### Picking out one of the crystals of space group P3m1 by its minimum direct gap

The task here is to pick out, from 15 crystals of space group P3m1, one with a minimum direct gap of 1.47 eV to within 0.10 eV. The minimum direct gap is calculated one crystal after another, using AM05 in VASP.

Here is the mean nearest-neighbour distance for each candidate, taken from earlier calculations.

| candidate | mean nearest-neighbour distance (Å) |
|---|---|
| LuYO3 | 2.22 |
| SiGe | 2.39 |
| MgZnO2 | 1.98 |
| MgHgSe2 | 2.61 |
| YAlInN3 | 2.23 |
| Cd3Te2Se | 2.73 |
| SnC | 2.18 |
| AlGaBN3 | 1.73 |
| AlGa2N3 | 1.92 |
| AlInAsP | 2.44 |
| ScAlN2 | 1.94 |
| BaZnSe2 | 2.62 |
| NaLiSO | 2.02 |
| Zn3GeO4 | 1.99 |
| Zn3Se2S | 2.38 |

Past results on crystals of space group P3m1 point one way. A larger mean nearest-neighbour distance usually comes with a smaller minimum direct gap, and that helps decide what to try. The first run is for YAlInN3: 1.91 eV. Too high. Going to a larger mean nearest-neighbour distance, I picked Zn3Se2S (2.38 Å), which gives 1.41 eV. This result fits, so this crystal is the answer and the search ends.